## Surface energy of PtTe2 (CdI2 type) as a function of thickness of a film with (10-10) faces

We search for the thickness of a film with (10-10) faces that brings the surface energy of PtTe2 (CdI2 type) to 0.55 J/m² within 0.01 J/m², using PBE+D3(BJ)-ATM in the unnamed code. The available runs cover 3.5, 7, 10.5 and 14 Å and no settings in between.

Starting at 7 Å, the result is 0.68 J/m². Too high. Since one point does not fix the direction, a second run at 3.5 Å follows and yields 0.55 J/m². This lies within the tolerance around the target of 0.55 J/m², so the search stops after two runs.